The aim is to determine the strain along [001] under uniaxial stress for which GeO2 (rutile) attains a band gap of 1.619 eV, within a tolerance of 0.030 eV. The calculations are carried out in FLEUR with WC. The calculations start from structures that had already been relaxed at the PBEsol level. Calculations are available only at the following settings: -3.6, -2.4, -1.2 and 0 %.

A first calculation at 0 % returns 1.540 eV. At the extreme setting used first, the value was too low. This leaves only the settings on one side to be tried. The run at -2.4 % gives 1.803 eV. From the last two runs, a linear estimate puts the target at about -0.7 %. Of the settings available, -1.2 % lies closest, and there the result is 1.670 eV. No available setting meets the tolerance. The target of 1.619 eV lies between the results for the neighbouring settings -1.2 % and 0 %, but neither is close enough. The closer of the two is -1.2 %, with 1.670 eV. Linear interpolation between the two results reaches the target at about -0.7 %.